Search over the biaxial strain in the (100) plane for a target strain normal to the plane of HfTi3O8 (C222)

Calculations with PBEsol in GPAW 26.7.0 were used to establish the biaxial strain in the (100) plane at which HfTi3O8 (C222) attained a strain normal to the plane of 3.475 %, with a tolerance of 0.300 %. The grid of settings comprised -3, -1.5, +1.5 and +3 % only.

The initial setting was +3 %, giving -3.427 %. The result was too low. It is known that a crystal that is stretched in a plane usually gets thinner across it. The search therefore moved to +1.5 %, and this run gave -1.716 %. A linear estimate from the last two runs placed the target near -3.1 %, so the next run was made at -3 %, the closest available setting. It gave 3.439 %. This was within the tolerance, and the search ended.